Which of 15 films with (010) faces has an ionisation energy of 8.851 eV, within 0.070 eV? We calculate the ionisation energy with HSE06@PBE in GPAW 26.7.0, one candidate at a time. The structures used here come from an earlier relaxation with PBE, not with the method of the present calculations. The table below collects the band gap of the candidates, taken from earlier calculations.

| candidate | crystal structure | film | band gap (eV) |
|---|---|---|---|
| Ga3AlN4(010) | Cm | 8.0 Å | 3.05 |
| ZnCdHgTe3(010) | Imm2 | 6.9 Å | 1.82 |
| Al3AsP2(010) | Imm2 | 17.8 Å | 1.68 |
| Ga2Te3(010) | Cc | 12.9 Å | 1.18 |
| Zn3Be3Se2S4(010) | Cm | 16.8 Å | 3.73 |
| Al2GaAsP2(010) | Imm2 | 11.8 Å | 1.76 |
| BaCl2(010) | Pnma | 4.7 Å | 7.09 |
| LiPbIO(010) | C2/m | 4.1 Å | 4.08 |
| AlGaInAs3(010) | Imm2 | 8.3 Å | 1.70 |
| Al6SbAs4P(010) | Cm | 12.3 Å | 1.52 |
| HfPbS3(010) | Pnma | 3.8 Å | 3.42 |
| Zn2Cd2Hg2Te3S3(010) | – | 9 Å, S at the surface | 1.24 |
| Ga4As3P(010) | Cm | 8.0 Å | 1.74 |
| BaSeS(010) | Cc | 7.4 Å | 2.02 |
| AlGa3InAs5(010) | Cm | 8.3 Å | 1.70 |

Among films with (010) faces, earlier results suggest that the ionisation energy is mostly higher when the band gap is larger. The search makes use of this trend.

We begin with Zn3Be3Se2S4(010). Its ionisation energy comes out as 6.776 eV.

Since the result is below the target, we look for a larger band gap. BaCl2(010), at 7.09 eV, gives 8.873 eV.

With a result this close to 8.851 eV, this crystal is the answer, found after two runs.